## Biaxial strain in the (0001) plane as a control parameter for the volume per atom of WSeS (P-3m1)

We want to find the biaxial strain in the (0001) plane at which WSeS (P-3m1) has a volume per atom of 18.9 Å³, to within 0.1 Å³. The calculations are done with GFN1-xTB in tblite 0.8.0. Each run must use one of the settings -1.5, 0, +1.5 and +3 %. Other settings are not available.

The first run, at 0 %, gives 17.9 Å³.

Known from physics: stretching a crystal usually gives it more volume. With the current value too low, the search moves to +1.5 % and obtains 18.4 Å³.

From a linear estimate through the two most recent runs, the target should lie at about +3.0 %. The next run is at +3 %, the nearest available setting, and gives 18.9 Å³.

That is close enough to the target, and no further run is needed.